This search looks for the pressure that brings the lattice parameter b of Ge4Te3Se (Pm) to 8.08 Å, with a tolerance of 0.01 Å, using HSE06 calculations run in VASP 6.6.1. We were able to run the calculations at 0, 2, 4 and 6 GPa, and at no other settings.

At 0 GPa, the starting point, the result is 8.22 Å.

With the value too high, the choice of the next setting follows from the fact that pressure usually shortens the lattice parameters. Accordingly, 4 GPa is tried next, and it yields 8.08 Å.

This is within the tolerance, and the search ends with two runs in total.